The task is to find, among 11 crystals of three elements, a crystal with a maximum zone-centre phonon frequency without LO shift of 411.4 cm⁻¹, within 20.0 cm⁻¹. We calculate the maximum zone-centre phonon frequency without LO shift for one candidate after another, with PET-OMat-S in UPET. Each candidate comes with a known mean atomic mass, listed here.

```
candidate	structure	mean atomic mass (u)
LuNi2Ge2	I4/mmm	87.52
NaCuSe	P4/nmm	55.17
CrAlB3	Cm	22.28
CoNi3B4	Pm	34.78
Ni3RuN	C2/m	58.23
ScNbNi2	Pm	63.81
Co2NiRu	P3m1	69.41
SiGe2Pb	P-4m2	95.14
MnMoP2	P-3m1	53.21
Ta2WSi6	C222	79.36
Li2VS2	P-4m2	25.79
```

Earlier results for crystals of three elements show that those with a higher mean atomic mass mostly have a lower maximum zone-centre phonon frequency without LO shift. We use this to guide the choice of candidates.

For Co2NiRu, the first crystal we calculate, the maximum zone-centre phonon frequency without LO shift is 277.7 cm⁻¹. We are below the target, and a crystal with a lower mean atomic mass comes next: NaCuSe, at 55.17 u. Its result is 176.5 cm⁻¹. For NaCuSe, the value went the wrong way, contrary to the rule of thumb. The mean atomic mass evidently does not decide everything, and the search goes on. Since the value is too low, the next candidate should have a lower mean atomic mass. We take Li2VS2, with 25.79 u, which gives 409.8 cm⁻¹. This crystal is the one we were looking for, so the search ends here.